The aim is to find the biaxial strain in the (010) plane at which LiTiCrO4 (Imma) attains a density of 4.00 g/cm³, to within 0.01 g/cm³. Calculations with PBEsol in VASP provide the answer. Runs are available at 0, +0.8, +1.6 and +2.4 % and at no other settings.

A first run at 0 % returns 4.04 g/cm³. The current result is too high, and stretching a crystal usually lowers its density. The next run therefore uses +0.8 % and yields 4.00 g/cm³. With this result inside the tolerance, the search concludes.